# Searching over the biaxial strain in the (11-20) plane to reach a target strain normal to the plane for Lu2YScO6 (R3)

In this example we wanted to know at which biaxial strain in the (11-20) plane the strain normal to the plane of Lu2YScO6 (R3) reached 0.44 %, within 0.06 %. We answered this with r2SCAN calculations in VASP 6.6.1. We could only run calculations at -1, -0.5, +0.5 and +1 %, so we limited the search to these settings.

We began with a run at +1 %, which gave -0.62 %.

At this point the value was too low. We knew that a crystal that is stretched in a plane usually gets thinner across it, so we chose -0.5 % as the next setting, on the side that this pointed to. It gave 0.31 %.

The direction was right and the step too small. A run further on, at -1 %, gave 0.63 %.

The results for -1 % and -0.5 % lay on either side of the target of 0.44 %, but each was outside the tolerance. Because -1 % and -0.5 % were adjacent settings, the search stopped here. The nearest result came from -0.5 %, at 0.31 %. Interpolating linearly, we found that the target would be met at about -0.70 %.